This section searches 10 crystals of space group P3m1 for a longitudinal speed of sound of 5.0 km/s within 0.1 km/s, calculating one candidate after another with MACE-MPA-0 in MACE 0.3.16. Earlier calculations give the following values of mean nearest-neighbour distance for the candidates.

\begin{tabular}{lr}
\hline
candidate & mean nearest-neighbour distance (Å) \\
\hline
MgZn8CdO10 & 2.01 \\
Zn2CdO3 & 2.04 \\
In3As2P & 2.63 \\
Fe2CoPd & 2.55 \\
MgZn4CdO6 & 2.01 \\
TaSi5C6 & 1.92 \\
TaMo5N6 & 1.99 \\
Al4Ni3Cu3Ag2 & 2.48 \\
In2Co3Cu3Ag3Pd & 2.59 \\
Be2CdHgS4 & 2.23 \\
\hline
\end{tabular}

Earlier results for crystals of space group P3m1 show that those with a larger mean nearest-neighbour distance mostly have a lower longitudinal speed of sound. This guides the choice of the next candidate. Calculation begins with MgZn4CdO6, which gives 5.5 km/s. The result exceeds the target. The next candidate has a larger mean nearest-neighbour distance: Zn2CdO3 (2.04 Å), giving 5.1 km/s. This is the crystal sought. The search is complete after two runs.